This search goes through 8 crystals of the CsCl type to find one whose elastic constant C44 is 71.81 GPa, within 2.00 GPa. Candidates are run one at a time with AM05 in VASP.

The table below lists the formation energy of every candidate, as known from earlier calculations.

| candidate | formation energy (eV/atom) |
|---|---|
| WMo | −0.014 |
| HfRu | −0.766 |
| CuAg | 0.110 |
| ZnCu | −0.102 |
| TiRu | −0.726 |
| CdCu | 0.049 |
| LiCu | 0.112 |
| AlNi | −0.683 |

To choose the next candidate, the workflow relies on earlier results for crystals of the CsCl type: in these, a higher formation energy mostly comes with a lower elastic constant C44.

1. For the first candidate, ZnCu, the calculation gives 100.98 GPa.
2. Too high, so we choose a higher formation energy. The next candidate is LiCu (0.112 eV/atom), which gives 46.37 GPa.
3. Drawing a straight line through the last two results, we expect the target near a formation energy of 0.012 eV/atom. The closest remaining candidate is WMo at −0.014 eV/atom, which gives 131.33 GPa.
4. A linear estimate based on the last two results points to a formation energy of about 0.074 eV/atom. The nearest candidate still available is CdCu, with 0.049 eV/atom. It gives 70.90 GPa.

That settles it after four runs: this crystal is the one we were looking for.